At which strain along [001] under uniaxial stress does the mean nearest-neighbour distance of ScInGeSe4 (I-4m2) come to 2.730 Å, within 0.003 Å? This is determined from MACE-MPA-0 calculations carried out in MACE. Runs can be performed at -3, -2, -1 and 0 % and at no other settings.

The initial run is made at 0 % and yields 2.747 Å. The current value is too high. It is known that stretching a crystal usually moves its atoms apart. The search therefore moves to -2 %, which yields 2.711 Å. A linear estimate from the last two runs gives about -0.9 %. Since -1 % is the nearest available setting, it is used next, yielding 2.730 Å. The target, 2.730 Å, is thus reached within the tolerance after three runs.

The following table collects all runs described above, in chronological order.

| strain (%) | mean nearest-neighbour distance (Å) |
|---|---|
| 0 | 2.747 |
| -2 | 2.711 |
| -1 | 2.730 |